We wanted to find the strain along [001] under uniaxial stress at which the band gap of Mg3Al2N4 (C2/c) came to 4.46 eV, within 0.01 eV, and answered this with PBE0 calculations in VASP. All crystal structures had been relaxed beforehand with PBE. Calculations were limited to the settings -3, -1.5, 0, +1.5 and +3 %.

A first run was made at +1.5 %. It gave 4.54 eV.

As the first value was too high and its trend unknown, a second run was made at 0 %, which gave 4.61 eV.

From the last two runs, a linear estimate put the target at about +3.2 %. The nearest setting we could use was +3 %. It gave 4.46 eV.

This fell within the tolerance, so the search was complete after three runs.

Each of the runs above appears in the table below, listed in the order of calculation.

```json
[
  {"strain (%)": 1.5, "band gap (eV)": 4.54},
  {"strain (%)": 0, "band gap (eV)": 4.61},
  {"strain (%)": 3, "band gap (eV)": 4.46}
]
```